**A search over crystals that contain oxygen for a given density**

Among 14 crystals that contain oxygen, one is sought with a density of 7.424 g/cm³, within 0.100 g/cm³. Since each density must be calculated with LDA in SIESTA 5.4.2, the candidates are taken one by one.

The table below lists the candidates together with their mean atomic mass, which is already known.

| candidate | structure | mean atomic mass (u) |
|---|---|---|
| SnO2 | P6_222 | 50 |
| Mg4SiSnO8 | P3m1 | 27 |
| MgCdC2O6 | R-3 | 26 |
| Ba2LiReO6 | Fm-3m | 56 |
| ScBiO3 | R3m | 60 |
| Li3InO2 | Cmce | 28 |
| ScInO3 | R32 | 42 |
| SnO2 | P4_2/mnm | 50 |
| Ti2NbVO8 | C2/m | 31 |
| BaSrZr2O6 | Imm2 | 50 |
| ZrO2 | I4_1/amd | 41 |
| LiTaO3 | R-3 | 47 |
| MgCdWMoO8 | P2 | 45 |
| TaWO4 | Pmmm | 71 |

Earlier results for crystals that contain oxygen show that those with a higher mean atomic mass mostly have a higher density. This guides the choice of the next candidate. The first candidate is MgCdC2O6, and its density comes out as 4.313 g/cm³. The result falls short of the target. The next candidate therefore has a higher mean atomic mass: LiTaO3 (47 u), which gives 7.353 g/cm³. The result falls within the tolerance, and the search among the crystals stops here after two runs.